## Search for a given density among crystals that contain carbon

Which of 12 crystals that contain carbon has a density of 5.356 g/cm³, within a tolerance of 0.200 g/cm³? To answer this, the density is computed for each candidate in turn with PBE in VASP 6.6.1. The following table lists the candidates together with their mean atomic mass, which is already known.

```
candidate  structure  mean atomic mass (u)
SiC2        I4_1/amd                  17.4
Si4C           P-62m                  24.9
Sn2C          I4/mcm                  83.1
Sn2C3           R-3m                  54.7
SnC2        P6_3/mmc                  47.6
Ge4BC3         Pm-3m                  42.2
P4C              I-4                  27.2
ZrC             I4mm                  51.6
CdP2C          P-4m2                  46.6
Hf5C3          Pm-3m                 116.1
SiC             R-3m                  20.0
RuC2          P6/mmm                  41.7
```

For crystals that contain carbon, the mean atomic mass and the density have been found to rise together in most cases, which informs the selection of the next candidate.

Starting with Sn2C, the calculated density amounts to 7.005 g/cm³.

Because this value is above the target, the next calculation concerns Sn2C3, whose mean atomic mass is lower, at 54.7 u. It returns 5.399 g/cm³.

The value lies within the tolerance of the target, and the crystal sought has been identified after two runs.